Adjusting biaxial strain in the (001) plane to reach a chosen density in Pt3Rh (Cu3Au type)

Calculations with PET-OMat-S in UPET were used to find the biaxial strain in the (001) plane that brought the density of Pt3Rh (Cu3Au type) to 18.929 g/cm³, within 0.020 g/cm³. The runs were limited to -1.2, 0, +1.2 and +2.4 %. No other settings were possible.

A first calculation at +2.4 % gave 18.537 g/cm³. So far the result was too low. It is known that stretching a crystal usually lowers its density. On that basis +1.2 % was chosen next. It gave 18.652 g/cm³. A straight line through the last two runs reached the target at about -1.7 %. The nearest available setting was -1.2 %, which gave 18.924 g/cm³. That met the target within the tolerance. The search was closed after three runs.